Among 8 crystals of space group Pm that contain phosphorus, a crystal is sought with a band gap of 1.03 eV, within a tolerance of 0.03 eV. The band gap of each candidate is calculated in turn with PBE, using ABINIT. Relaxation of the crystal structures was carried out in advance with PBEsol.

The following table lists the candidates together with their known mean atomic mass.

<table>
<tr><th>candidate</th><th>mean atomic mass (u)</th></tr>
<tr><td>Ga2In2SbAs2P</td><td>84</td></tr>
<tr><td>Al5GaP6</td><td>33</td></tr>
<tr><td>GaInAsP</td><td>73</td></tr>
<tr><td>AlGa7As5P3</td><td>61</td></tr>
<tr><td>Al3Ga3Sb2As2P2</td><td>62</td></tr>
<tr><td>Ga3InAs2P2</td><td>67</td></tr>
<tr><td>AlGa7SbAs5P2</td><td>67</td></tr>
<tr><td>Al2GaInSbAsP2</td><td>62</td></tr>
</table>

Previous results for crystals of space group Pm that contain phosphorus indicate that the band gap is mostly smaller where the mean atomic mass is higher. This relation informs the selection.

For Al2GaInSbAsP2, the first candidate, the calculation yields 0.29 eV.

The result lies below the target. A candidate with a lower mean atomic mass is therefore selected, namely Al5GaP6, at 33 u, and its calculation yields 1.59 eV.

The result lies above the target. A candidate with a higher mean atomic mass is therefore selected, namely AlGa7As5P3, at 61 u, and its calculation yields 1.02 eV.

This crystal thus satisfies the criterion, and the search ends here.